We want to know at which strain along [0001] under uniaxial stress the volume per atom of InGaZnO4 (R3m) comes to 11.137 Å³, allowing a deviation of 0.008 Å³. Calculations with LDA in the unnamed code give the answer. The set of allowed settings is limited to -4.5, -3, -1.5 and 0 %.

The search begins with a run at 0 %, which gives 11.294 Å³. At this point the value is too high. It is known that stretching a crystal usually gives it more volume, so the search moves to -3 %. The result there is 11.185 Å³. A straight line through the last two runs reaches the target at about -4.3 %. The nearest available setting is -4.5 %, which gives 11.137 Å³. Since this is close enough to 11.137 Å³, the search is complete.

All runs described so far are summarised below, in the order in which they were performed.

```
strain (%)  volume per atom (Å³)
0                         11.294
-3                        11.185
-4.5                      11.137
```